# Finding the biaxial strain in the (111) plane that gives BN (zinc blende) the wanted bulk modulus

This memo tracks a search on BN (zinc blende). The biaxial strain in the (111) plane is varied until the bulk modulus is 411.9 GPa within 5.0 GPa. All runs use PBEsol in Quantum ESPRESSO. Results can be obtained only for -2, -1, 0, +1 and +2 %.

Start at 0 %. Result: 385.6 GPa. Too low, and one point cannot show the trend. Second run at +2 %: 335.6 GPa. The last two points, joined by a straight line, hit the target near -1.1 %. Next run: -1 %. Result: 412.2 GPa. The result is close enough to 411.9 GPa. The search ends here, after three runs.

Table of all runs, in the order performed:

```
strain (%)  bulk modulus (GPa)
0                        385.6
2                        335.6
-1                       412.2
```